This search looks for a crystal with a change in volume per atom of 3.44 %, within 0.10 %, among 9 bismuth-doped crystals. Each candidate in turn gets a PBE+D3(BJ) calculation in VASP. From earlier calculations, the distance to the site's neighbours of every candidate is already known:

```
candidate   crystal structure                                                                 defect  mean distance to neighbours (Å)
PtSe2               CdI2 type   Bi-doped, +1.6% biaxial strain in the (0001) plane, cell of 27 atoms                           2.7250
W3MoSe7S                 P3m1                                             Bi-doped, cell of 36 atoms                           2.8031
NbWTe2Se2                P3m1                                             Bi-doped, cell of 24 atoms                           2.9145
WTeS                    P-6m2                                             Bi-doped, cell of 24 atoms                           2.8767
ZnSiN2                    R3m                                             Bi-doped, cell of 28 atoms                           2.2575
ZrSnSe4                 P-3m1                                             Bi-doped, cell of 24 atoms                           2.8335
NbWSeS3                  P3m1                                             Bi-doped, cell of 24 atoms                           2.7247
Zr2TiSe3S3               P3m1                                             Bi-doped, cell of 36 atoms                           2.7604
ZrTe2               CdI2 type  Bi-doped, −0.75% biaxial strain in the (0001) plane, cell of 27 atoms                           3.0153
```

Among bismuth-doped crystals, a larger distance to the site's neighbours mostly goes with a smaller change in volume per atom, according to earlier results. The search uses this to choose among the candidates.

The first candidate is Bi-doped NbWSeS3, with a change in volume per atom of 3.87 %. The result lies above the target. We move to a larger distance to the site's neighbours and take Bi-doped W3MoSe7S (2.8031 Å), which yields 3.40 %. This meets the target of 3.44 %, and the search stops after two runs.